The question is which of the 12 crystals of three elements reaches a maximum zone-centre phonon frequency without LO shift of 315.50 cm⁻¹ within 20.00 cm⁻¹. Each candidate gets its own calculation with vdW-DF3-opt2 in Quantum ESPRESSO 7.5. The mean atomic mass of each candidate is already known:

```
candidate	mean atomic mass (u)
Sn3Te2Se (P-3m1)	115.1
Sc3InO (Pm-3m)	53.1
InNiSb (half-Heusler)	98.4
MgAl2Se4 (R-3m)	56.3
AlGeTe3 (P-31m)	96.5
MgGa2Se4 (R-3m)	68.5
Cd2SiO4 (I4/mmm)	45.3
GaInSe3 (P6_3/mmc)	84.3
Zn2BeS3 (Imm2)	39.3
SrRu2O6 (P-31m)	42.9
GeSb2Te4 (R3m)	118.1
MgZnS2 (P-4m2)	38.5
```

Among crystals of three elements, those with a higher mean atomic mass mostly have a lower maximum zone-centre phonon frequency without LO shift. Earlier results show this. The search uses it.

The first candidate is MgZnS2. Its maximum zone-centre phonon frequency without LO shift comes out at 349.84 cm⁻¹.

The result is above the target, so a crystal with a higher mean atomic mass comes next. This is SrRu2O6, with 42.9 u. Its result is 647.93 cm⁻¹.

This is a step away from the target, contrary to the rule of thumb. The mean atomic mass of SrRu2O6 did not predict it well. The search continues. Since the result is above the target, the next candidate has a higher mean atomic mass. The choice is AlGeTe3 (96.5 u), which gives 283.46 cm⁻¹.

The result is below the target, so a crystal with a lower mean atomic mass comes next. This is GaInSe3, with 84.3 u. Its result is 254.61 cm⁻¹.

The result for GaInSe3 moved away from the target, against the rule of thumb. So the mean atomic mass is not all that counts. The search goes on. We are too low, which points to a crystal with a lower mean atomic mass. With 56.3 u, MgAl2Se4 fits, and it gives 461.74 cm⁻¹.

Joining the last two results with a straight line gives a target mean atomic mass of about 76.1 u. Next is MgGa2Se4, the closest left at 68.5 u. It gives 310.06 cm⁻¹.

This is the crystal sought. The search took six runs.